The target is a Young's modulus of 52 GPa, within 7 GPa. The candidates are 11 crystals that contain tin. Each is calculated in turn with MACE-MPA-0 in MACE 0.3.16.

From earlier calculations we have the following mean nearest-neighbour distances.

| candidate | mean nearest-neighbour distance (Å) |
|---|---|
| Ge4SnPb3 (P-43m) | 2.708 |
| Mn5NiGeSn (Amm2) | 2.559 |
| SnPb3O (Pm-3m) | 2.746 |
| Si4SnC5 (R3m) | 1.918 |
| SnPb4Se5 (I4/mmm) | 3.073 |
| SnO2 (rutile) | 2.086 |
| Ni3Sn2Sb2 (Cm) | 2.618 |
| TiSn3Te4S4 (C2/m) | 2.647 |
| Si2SnN4 (Pm) | 1.780 |
| CuPdSn8 (C222) | 2.805 |
| PdSnSe (P2_13) | 2.640 |

Among crystals that contain tin, a larger mean nearest-neighbour distance mostly goes with a lower Young's modulus. Earlier results show this. We use it to pick the next candidate.

1. First candidate: Ni3Sn2Sb2, with a Young's modulus of 113 GPa.
2. The value is too high. We choose CuPdSn8, whose mean nearest-neighbour distance is larger, at 2.805 Å. It returns 34 GPa.
3. Draw a straight line through the last two points. It meets the target near a mean nearest-neighbour distance of 2.762 Å. SnPb3O is closest, at 2.746 Å, and yields 48 GPa.

This crystal is the one we were looking for. The search ends.